**The strain along [010] under uniaxial stress at which Ti3Co2Si3 (Cmcm) attains a chosen uniaxial stress**

We next determine the strain along [010] under uniaxial stress that gives Ti3Co2Si3 (Cmcm) a uniaxial stress of 5.095 GPa, within 0.500 GPa, through a series of r2SCAN calculations in VASP 6.6.1. Runs are available at -2.4, -1.2, +1.2 and +2.4 % and at no other settings.

Beginning at +1.2 %, we find 2.530 GPa.

The value so far is too low. Since more stretching needs more tensile stress, the next run moved to +2.4 %, which gave 4.907 GPa. This is close enough to 5.095 GPa to satisfy the tolerance, and the search stops at this point.